Calculations with PET-OMat-S in UPET 0.3.1 were used to find which of 10 crystals of four elements has a maximum zone-centre phonon frequency without LO shift of 678 cm⁻¹, within 20 cm⁻¹. We calculated one candidate at a time. The mean atomic mass of each candidate is already known and is listed below.

| candidate | mean atomic mass (u) |
|---|---|
| Be2CdHgS4 (P3m1) | 57 |
| InAu2BiSb2 (R3m) | 160 |
| In3BSbP3 (P3m1) | 71 |
| BaSc2SnO6 (R32) | 44 |
| Al3GaSb2As2 (Pm) | 68 |
| HfSi3Ge2C2 (P3m1) | 54 |
| BaNa2IN (P4/mmm) | 65 |
| NiCuPdSn (Pmm2) | 87 |
| Zr3HfSi3Ge (Pm) | 76 |
| Ba3Sr3Ge2S2 (P-4m2) | 88 |

Among crystals of four elements, a higher mean atomic mass mostly goes with a lower maximum zone-centre phonon frequency without LO shift, according to earlier results. We use this to guide the search.

The first candidate was Zr3HfSi3Ge, with a maximum zone-centre phonon frequency without LO shift of 378 cm⁻¹. The value was too low. The next candidate, BaSc2SnO6, has a lower mean atomic mass of 44 u, and it gave 710 cm⁻¹. Drawing a straight line through the last two results gives a mean atomic mass of about 47 u for the target. We chose HfSi3Ge2C2, at 54 u, and obtained 708 cm⁻¹. Since the value was above the target, we chose a crystal with a higher mean atomic mass. The choice was Be2CdHgS4, at 57 u, which gave 606 cm⁻¹. The search ended without a match. Given the results so far and the rule that guided the search, the wanted crystal should have a mean atomic mass between 54 u and 57 u. None of the untried candidates falls within this interval. The closest result was that of HfSi3Ge2C2, at 708 cm⁻¹.